### Finding the biaxial strain in the (111) plane that gives Cu3AsS4 (P-43m) a chosen density of states near the Fermi level

We want the biaxial strain in the (111) plane that brings the density of states near the Fermi level of Cu3AsS4 (P-43m) to 0.37 states/eV per atom. A deviation of up to 0.01 states/eV per atom is accepted. The runs use PBEsol, in the unnamed plane-wave code. Runs are only possible at 0, +1, +2 and +3 %.

We start at 0 %. The result is 0.31 states/eV per atom. The first setting was the outermost one available. Its value was too low. So the remaining choices all lie on one side. We try +2 % next and obtain 0.37 states/eV per atom. This is close enough: 0.37 states/eV per atom at +2 %. The search is over after two runs.